The thickness of a film with (100) faces at which NiGe (Pnma) reaches a target surface energy

We searched for the thickness of a film with (100) faces at which the surface energy of NiGe (Pnma) equals 2.019 J/m² to within 0.005 J/m². All runs used PBEsol as implemented in VASP. No setting other than 5.3, 8, 10.7 and 13.3 Å is accessible to the calculations.

The first run, at 13.3 Å, gave 2.049 J/m². The search began at an extreme setting. That run gave a value above the target. All remaining candidates therefore lie on one side. The next run, at 10.7 Å, gives 2.034 J/m². A further step in the same direction, to 8 Å, gave 2.022 J/m². This meets the tolerance. In total, the search required three runs.